# MoSO6 (Pmn2_1): setting the volume per atom by pressure

The task: find the pressure at which the volume per atom of MoSO6 (Pmn2_1) comes to 12.943 Å³, within 0.040 Å³. The runs use rev-vdW-DF2 in VASP. For this search, the available settings are 0, 0.5, 1 and 1.5 GPa. Values in between cannot be calculated.

Run one is at 0.5 GPa. It yields 13.404 Å³. We know that pressure lowers the volume per atom. The current value is too high. This points to 1 GPa as the next setting. The result is 13.146 Å³. A straight line through the last two runs reaches the target near 1.39 GPa. The closest available setting is 1.5 GPa. It gives 12.933 Å³. This is within the tolerance. The search ends.